A crystal with the wanted mean nearest-neighbour distance among crystals that contain oxygen

Here is how I searched 9 crystals that contain oxygen for a mean nearest-neighbour distance of 1.980 Å, within 0.010 Å. The runs used r2SCAN in VASP, one candidate at a time.

These are the known mean atomic masses of the candidates:

```
candidate,structure,mean atomic mass (u)
CsNb2BiO7,P4/mmm,58.15
BiVO4,I4_1/a,53.99
YAlO3,Cm,32.78
Ti2SiGeO8,C2/m,27.04
SnPbO3,I4/mcm,74.78
LuZrNO2,Pmma,62.44
Zn5CdO6,P3m1,44.61
Lu3Al4InO12,R3,46.98
CsLiTeO4,I-4,47.35
```

Among crystals that contain oxygen, a higher mean atomic mass mostly goes with a larger mean nearest-neighbour distance. That guides the choice here.

The first run was for YAlO3. It gave a mean nearest-neighbour distance of 1.937 Å. That is too low, so I picked a crystal with a higher mean atomic mass: Zn5CdO6, at 44.61 u. It gave 1.986 Å. This one fits, so I stopped here.